# Identification of a crystal with a prescribed defect formation energy among tin vacancies in crystals that contain tin

Calculations with PBEsol in GPAW 26.7.0 are performed on one candidate at a time to find which of 11 tin vacancies in crystals that contain tin has a defect formation energy of 0.957 eV, within 0.090 eV.

For each candidate, the outward shift of the neighbours obtained in earlier calculations is given in the table below.

```
candidate  crystal structure                                                               defect  mean outward shift of neighbours (Å)
Si4Ge3Sn                  Cm                                         Sn vacancy, cell of 31 atoms                                 -0.43
GeSn                    P3m1                          Sn vacancy (next to 4 Sn), cell of 31 atoms                                 -0.60
CuPtSn2                P-6m2                          Sn vacancy (next to 6 Pt), cell of 31 atoms                                  0.03
Ge3SnTe4                  Cm                                         Sn vacancy, cell of 31 atoms                                 -0.04
Ge7Sn                   P3m1                                         Sn vacancy, cell of 31 atoms                                 -0.54
Si5Ge3Sn2                 Cm                          Sn vacancy (next to 4 Ge), cell of 29 atoms                                 -0.47
Sn2SeS3                 Imm2                  Sn vacancy (next to 5 S and 1 Se), cell of 23 atoms                                 -0.37
Ge3Sn                   P3m1                 Sn vacancy (next to 1 Ge and 3 Sn), cell of 35 atoms                                 -0.57
Si7Sn                     Pm  Sn vacancy, −1% biaxial strain in the (001) plane, cell of 31 atoms                                 -0.48
Si5Sn3                  Cmm2                 Sn vacancy (next to 3 Si and 1 Sn), cell of 31 atoms                                 -0.43
MgCu4Sn                F-43m                                         Sn vacancy, cell of 23 atoms                                 -0.05
```

The choice of candidates was guided by earlier results for tin vacancies in crystals that contain tin, according to which those with a larger outward shift of the neighbours mostly show a higher defect formation energy.

1. A value of 2.168 eV is found for the first candidate, the Sn vacancy in Si5Sn3.
2. The result lies above the target. Accordingly, the Sn vacancy in GeSn, whose outward shift of the neighbours of -0.60 Å is smaller, is calculated next and gives 0.993 eV.

The target of 0.957 eV is reached within the tolerance, and the search was completed after two runs with this crystal.